Finding the pressure at which Al2CoNi (P2_1) reaches a target density

For Al2CoNi (P2_1), which pressure brings the density to 5.959 g/cm³? We accept a result within 0.020 g/cm³. Calculations are done with MEAM, using LAMMPS 22 Jul 2025. The available settings are 0, 3, 6 and 9 GPa. No other values can be run.

The first run is at 9 GPa. It gives 6.049 g/cm³. The value so far is too high. Since pressure raises the density, the next setting is 3 GPa. It gives 5.835 g/cm³.

Draw a straight line through the last two points. It hits the target near 6.5 GPa. The next run is at 6 GPa and gives 5.945 g/cm³. The tolerance is met, and no further run is needed.